**Tuning the lattice parameter c of Bi (R-3m) by pressure**

This section finds the pressure at which the lattice parameter c of Bi (R-3m) comes to 11.48 Å, within 0.03 Å, using calculations with PET-OMAD-S in UPET 0.3.1. Calculations are available only at 0, 1, 2 and 4 GPa.

Starting at 0 GPa, the result is 11.64 Å.

So far the value is too high. It is known that pressure usually shortens the lattice parameters, and this points to 1 GPa as the next setting. The calculation there gives 11.46 Å. The result is within the tolerance, and with that the search is complete after two runs.